Our search covers 13 crystals that contain oxygen. The target is a transverse speed of sound of 2.38 km/s with a tolerance of 0.07 km/s. Each step is one calculation with SevenNet-0 in SevenNet. The mean atomic mass is already known for every candidate. It is listed below.

```
candidate           mean atomic mass (u)
LiGe2BiO6 (P4/mmm)                 45.72
ScFeBiSbO6 (R3)                    52.75
HfO2 (Pca2_1)                      70.16
Sc2SnO5 (Cmcm)                     36.08
CsLaSn2O6 (P4/mmm)                 60.52
VGaO3 (R-3)                        33.73
LaScCu2O4 (C2/m)                   46.87
BaSrPb2O6 (P4/mmm)                 73.53
Ba3ZrSn2O9 (Cmmm)                  58.98
MgTiO3 (R-3)                       24.03
Ca4BiSbO (Cmcm)                    72.44
KAsO2 (R-3m)                       36.50
Ca6SnO8 (Fm-3m)                    32.48
```

Among crystals that contain oxygen, a higher mean atomic mass has mostly gone with a lower transverse speed of sound in earlier results. This helps us decide which candidate to try. We begin with CsLaSn2O6. Its transverse speed of sound comes out as 3.32 km/s. The value is above the target. We therefore choose BaSrPb2O6, which has a higher mean atomic mass of 73.53 u, and obtain 2.36 km/s. That is close enough to 2.38 km/s, and the search ends with this crystal.